The question is which of 14 crystals of space group Pm has a Young's modulus of 216.0 GPa, within 7.0 GPa. The Young's modulus is calculated for one candidate at a time with MACE-MPA-0 in MACE 0.3.16. Earlier calculations give the volume per atom of each candidate. The table lists these values.

| candidate | volume per atom (Å³) |
|---|---|
| Ni3IrSi4 | 12.77 |
| NaLiHf4Bi2O12 | 13.20 |
| ZrHfTi2Mo2N6 | 10.72 |
| ZnCd2HgSe4 | 28.67 |
| NbMo2CN2 | 11.14 |
| Pd2PtIrSi4 | 14.87 |
| Al4Sb2AsP | 25.51 |
| Ni3Au3Sn2 | 16.25 |
| Ni2Pt2Si3Ge | 14.17 |
| LuYSc2O6 | 13.58 |
| TiPt2IrSi4 | 15.06 |
| Zr2TiWSi4 | 15.96 |
| TiTa2CN2 | 11.37 |
| Ga5InAs3P3 | 23.17 |

This search draws on earlier results for crystals of space group Pm. In those, the Young's modulus was mostly lower when the volume per atom was larger. The next candidate is chosen accordingly.

First, Ni2Pt2Si3Ge is calculated. It gives 172.8 GPa. This is below the target. The next candidate should have a smaller volume per atom. The choice is ZrHfTi2Mo2N6 (10.72 Å³), which gives 261.4 GPa. If the last two results are joined by a straight line, the target corresponds to a volume per atom of roughly 12.49 Å³. Among those not yet calculated, Ni3IrSi4 (12.77 Å³) is nearest, and the result is 194.3 GPa. The linear estimate from the last two results is a volume per atom of roughly 12.11 Å³. TiTa2CN2, with 11.37 Å³, is the closest of those left, and its result is 241.6 GPa. The search ends without a match. The results so far and the rule that guided the search place the wanted volume per atom between 11.37 Å³ and 12.77 Å³. No untried candidate has a volume per atom in that range. The closest result was that of Ni3IrSi4, at 194.3 GPa.